You wanted to know at which biaxial strain in the (010) plane Ta2NbMoSe8 (Imm2) has a density of 7.54 g/cm³, to within 0.02 g/cm³. I ran PBE+D3(BJ) in VASP at several settings to find out. Runs are possible at 0, +1.2, +2.4 and +3.6 % and at no setting in between.

At 0 %, the first result was 7.83 g/cm³. With the current value too high, and given that stretching a crystal usually lowers its density, the sensible next step was +1.2 %. It produced 7.67 g/cm³. Going by a straight line through the last two points, about +2.2 % should hit the target. The nearest setting, +2.4 %, gave 7.53 g/cm³. Since that falls inside the tolerance, no further runs were needed. In total it took three runs.